### Search for the biaxial strain in the (100) plane that gives AlBN2 (P-4m2) the wanted mean nearest-neighbour distance

Calculations with PBEsol+D3 (SIESTA 5.4.2) were used to establish which biaxial strain in the (100) plane brings the mean nearest-neighbour distance of AlBN2 (P-4m2) to 1.6819 Å, with a tolerance of 0.0020 Å. Only the settings -2, -1, 0, +1 and +2 % were accessible in the calculations.

A value of 1.6693 Å is obtained in the first run, at -2 %.
It is known that stretching a crystal usually moves its atoms apart. With the current value too low, 0 % is chosen next and yields 1.6926 Å.
Joining the last two runs by a straight line gives an estimate of about -0.9 %, and the closest setting that can be used, -1 %, gives 1.6807 Å.
This lies within the tolerance, so the search ends here.